Task: find the biaxial strain in the (001) plane at which the minimum direct gap of GaB4P5 (Cm) reaches 0.485 eV, within 0.007 eV. Each run calculates the minimum direct gap with PBEsol in VASP. Each run must use one of the following settings: -1.2, 0, +1.2 and +2.4 %.

At 0 %, the first calculation gives 0.505 eV. To find the direction from a result that is too high, a second run is made at −1.2 %, giving 0.468 eV. Neither of the neighbouring settings −1.2 % and 0 % gives a result within the tolerance, although 0.485 eV lies between their results. The nearer result is that of −1.2 %, 0.468 eV. The target would be reached at about −0.6 % on a straight line between them.